Among 11 crystals that contain nickel, I looked for one with a longitudinal speed of sound of 5.4 km/s within 0.1 km/s, calculating the longitudinal speed of sound with SevenNet-0 in SevenNet for one candidate at a time.

The following table lists the mean atomic mass, already known for every candidate.

```
candidate           mean atomic mass (u)
NiCu5Sn2 (Pmm2)                    76.73
TiNi3 (Cu3Au type)                 55.99
CoNi2Pt (Pmm2)                     92.85
InNiCuAg (Pmmm)                    86.23
Co3Ni5Si3Ge5 (Pm)                  57.35
FeCo2Ni (P4mm)                     58.10
Fe3Ni2Pt (Cmmm)                    80.00
Ni3IrSi8 (Cmmm)                    49.41
Hf2NiPtGe2 (R3m)                  126.00
InNi2AgBi (P3m1)                  109.81
Fe3Co2Ni7 (P-4m2)                  58.02
```

Within crystals that contain nickel, earlier calculations show that the longitudinal speed of sound mostly moves against the mean atomic mass, such that a higher mean atomic mass means a lower longitudinal speed of sound. The search followed this trend.

1. The search opened with Hf2NiPtGe2, which yielded 4.0 km/s.
2. The result lies below the target, which calls for a lower mean atomic mass. I took NiCu5Sn2, at 76.73 u, and its calculation gave 4.1 km/s.
3. This is too low, so I turned to a crystal with a lower mean atomic mass: TiNi3, whose mean atomic mass is 55.99 u. It gave 6.0 km/s.
4. Drawing a straight line through the two most recent points, I expect the target at a mean atomic mass of roughly 62.54 u. I therefore calculated FeCo2Ni, whose mean atomic mass of 58.10 u is the closest left, and obtained 5.4 km/s.

The crystal thus meets the criterion, and the search was complete after four runs.